### Determination of the strain along [001] under uniaxial stress at which Mn2ZnAl (P4/mmm) attains a specified density

At what strain along [001] under uniaxial stress does the density of Mn2ZnAl (P4/mmm) reach 6.306 g/cm³, within 0.007 g/cm³? Calculations with PET-OMat-S in UPET are used to answer this. Calculations are available at the following settings only: -1.6, -0.8, 0, +0.8 and +1.6 %.

The first calculation, at 0 %, yields 6.286 g/cm³.

The last value was too low, and stretching a crystal usually lowers its density. Accordingly, -0.8 % is tried next and yields 6.319 g/cm³. The target of 6.306 g/cm³ lies between the results for -0.8 % and 0 %, which are neighbouring settings, but neither falls within the tolerance. The closer of the two is -0.8 %, at 6.319 g/cm³. A linear interpolation between them reaches the target at about -0.48 %.